The biaxial strain in the (010) plane at which Ga2B3N5 (Cm) reaches a chosen strain normal to the plane

At which biaxial strain in the (010) plane does the strain normal to the plane of Ga2B3N5 (Cm) reach -0.3 %, within 0.1 %? Calculations with r2SCAN in VASP answer this. Calculations can only be carried out at the following settings: -1.5, -0.75, +0.75 and +1.5 %.

A first run is made at -1.5 %, and it gives 0.7 %.

It is known that a crystal that is stretched in a plane usually gets thinner across it. Since the value so far is too high, this points the search toward +0.75 %, and that setting gives -0.3 %. The search is therefore complete after two runs, with the result within the tolerance.